**Search over pressure for the lattice parameter c of ZrNi2Si2 (I4/mmm)**

Task: find the pressure at which the lattice parameter c of ZrNi2Si2 (I4/mmm) reaches 9.6130 Å, within 0.0040 Å. Calculations with WC in SIESTA 5.4.2. Runs are available only at 0, 2.5, 5 and 7.5 GPa.

Start at 0 GPa. Result: 9.6676 Å.

Value so far is too high. Since pressure usually shortens the lattice parameters, the next setting is 5 GPa, which gives 9.6109 Å.

This is within the tolerance around the target of 9.6130 Å, so the search ends here after two runs.